### Searching crystals of space group Immm for a wanted volume per atom

The task is to find a crystal with a volume per atom of 11.646 Å³ among 11 crystals of space group Immm. A result within 0.500 Å³ counts. We run PBE in VASP 6.6.1, one candidate at a time. Each candidate's mean atomic mass is known in advance. The table gives it:

```
candidate    mean atomic mass (u)
La2SmCo11                    76.9
Lu2Sc3N5                     55.5
Zr2TiN3                      45.4
Ho6GaNi2                    130.7
CuAgBi2                     147.3
Co2PtSi6                     53.5
Ca2Mn2SiGe3                  54.5
CoPt2Si6                     68.6
Cu4Pt                        89.9
Sr3Ga6Co2                    72.6
ZrHf3S8                      73.6
```

In earlier results for crystals of space group Immm, mean atomic mass and volume per atom mostly rise together. So we pick candidates by their mean atomic mass.

We begin with Co2PtSi6. Its calculated volume per atom is 13.926 Å³.

Since the value exceeds the target, the next candidate should have a lower mean atomic mass. This is Zr2TiN3, at 45.4 u, which yields 11.372 Å³.

This crystal meets the target, 11.646 Å³, and we stop after two runs.